Task: find which of 8 crystals of space group I-42d that contain arsenic has an elastic constant C11 of 104.67 GPa, within 0.50 GPa. The elastic constant C11 is calculated for one candidate at a time with MACE-MPA-0 in MACE.

Each candidate's mean nearest-neighbour distance, as obtained in earlier calculations, is given here.

<table>
<tr><th>candidate</th><th>mean nearest-neighbour distance (Å)</th></tr>
<tr><td>CdSnAs2</td><td>2.67</td></tr>
<tr><td>In2AsP</td><td>2.61</td></tr>
<tr><td>MgSiAs2</td><td>2.45</td></tr>
<tr><td>ZnSnAs2</td><td>2.53</td></tr>
<tr><td>MgGeAs2</td><td>2.52</td></tr>
<tr><td>CdGeAs2</td><td>2.53</td></tr>
<tr><td>CuSnAs2</td><td>2.46</td></tr>
<tr><td>MgSnAs2</td><td>2.64</td></tr>
</table>

Earlier results for crystals of space group I-42d that contain arsenic indicate that those with a larger mean nearest-neighbour distance mostly have a lower elastic constant C11, and the search uses this.

The search starts with CdSnAs2, whose elastic constant C11 comes out as 61.61 GPa. Too low. A candidate with a smaller mean nearest-neighbour distance is next, MgSiAs2 (2.45 Å), which gives 104.91 GPa. With this crystal the target 104.67 GPa is met, and the search ends after two runs.